### Finding the thickness of a film with (010) faces that gives ZnCd3Se4 (Cm) the wanted electron affinity

Goal: find the thickness of a film with (010) faces that brings the electron affinity of ZnCd3Se4 (Cm) to 3.98 eV within 0.04 eV, using PBEsol+D3(BJ) calculations in SIESTA. All structures used here had already been relaxed with PBEsol. The settings open to me are 4.2, 6.3, 8.4 and 10.5 Å. Nothing in between can be run.

Starting point: 10.5 Å, with a result of 4.08 eV.

The first run was at the end of the setting range, and its value was too high. With only one direction left, I moved to 8.4 Å, which gave 3.97 eV.

This is close enough to the target of 3.98 eV, and the search ends after two runs.